**A hunt through crystals of three elements for a given formation energy**

We have 12 crystals of three elements and want one with a formation energy of -0.7194 eV/atom, give or take 0.0900 eV/atom. Each candidate gets its own PBEsol calculation in the unnamed plane-wave code.

The following table gives the known mean atomic mass of each candidate.

<table>
<tr><th>candidate</th><th>structure</th><th>mean atomic mass (u)</th></tr>
<tr><td>NbVO4</td><td>I-4m2</td><td>34.6</td></tr>
<tr><td>Li2SeO4</td><td>P2_1/c</td><td>22.4</td></tr>
<tr><td>NbRh6Ge6</td><td>P6/mmm</td><td>88.2</td></tr>
<tr><td>YSc3O6</td><td>Pmn2_1</td><td>32.0</td></tr>
<tr><td>Ta3NbSi2</td><td>Fmm2</td><td>115.3</td></tr>
<tr><td>TlBiO3</td><td>Pbcm</td><td>92.3</td></tr>
<tr><td>InCuTe2</td><td>P-4m2</td><td>108.4</td></tr>
<tr><td>TiV3O8</td><td>Cmmm</td><td>27.4</td></tr>
<tr><td>YAlN2</td><td>P3m1</td><td>36.0</td></tr>
<tr><td>ScHfSb</td><td>P4/nmm</td><td>115.1</td></tr>
<tr><td>Ti3PbO8</td><td>Cmmm</td><td>39.9</td></tr>
<tr><td>Zn3CdS4</td><td>P-43m</td><td>54.6</td></tr>
</table>

Among crystals of three elements, a higher mean atomic mass mostly goes with a higher formation energy, according to earlier results. The search uses this to pick its next candidate.

The first candidate is TiV3O8, and its formation energy comes out at -2.5891 eV/atom. The result falls short. The next candidate, TlBiO3, has a higher mean atomic mass of 92.3 u and yields -0.6244 eV/atom. A linear estimate places the target at a mean atomic mass of about 89.2 u. The candidate nearest to that is NbRh6Ge6, at 88.2 u, and it gives -0.4230 eV/atom. The value for NbRh6Ge6 moves the wrong way. Other factors besides the mean atomic mass are at work, so we keep searching. To bring the value down, we try Zn3CdS4, with a mean atomic mass of 54.6 u, which is lower. It returns -0.7692 eV/atom. With that, the search finds its crystal and ends.